I searched for the pressure at which the mean nearest-neighbour distance of CaSi2 (R-3m) comes to 2.6023 Å, with a tolerance of 0.0020 Å, running PBE in GPAW. The only settings I can do runs at are 0, 1, 2 and 4 GPa.

At 2 GPa the first calculation gives 2.6246 Å. So far the value is too high. We know that pressure usually brings the atoms closer together, so the next setting I tried was 4 GPa. It gave 2.6029 Å. That is within the tolerance, so I stopped there.